Which thickness of a film with (100) faces gives Cs2PdI6 (I4/mmm) an ionisation energy of 5.985 eV, within 0.009 eV? This is determined with r2SCAN in VASP 6.6.1. Runs are possible only at the following settings: 4.6, 9.2, 13.8 and 18.5 Å.

First run at 13.8 Å: 6.167 eV. Too high, with no direction known from one run. A second run at 18.5 Å yields 6.168 eV. The change was in the wrong direction. A run at 9.2 Å yields 6.117 eV. Going further, to 4.6 Å, gives 5.980 eV. This is within the tolerance. The search is complete after four runs.